# Search over biaxial strain in its plane for a target band gap in Al5InTe3Se3 (single layer)

This record follows a search for the biaxial strain in its plane that brings the band gap of Al5InTe3Se3 (single layer) to 1.25 eV, within 0.03 eV. All runs used PBEsol in VASP. Calculations are available only at the following settings: 0, +1, +2 and +4 %.

A first calculation at 0 % yields 1.76 eV.

With the first run at the edge of the range and its value too high, there is just one direction left. We continue with +2 % and obtain 1.52 eV.

A straight line through the last two runs reaches the target at about +4.2 %. The nearest setting available is +4 %, which gives 1.24 eV.

This is within the tolerance, so the search stops here.

The table below lists every run described above, in the order in which it was made.

| strain (%) | band gap (eV) |
|---|---|
| 0 | 1.76 |
| 2 | 1.52 |
| 4 | 1.24 |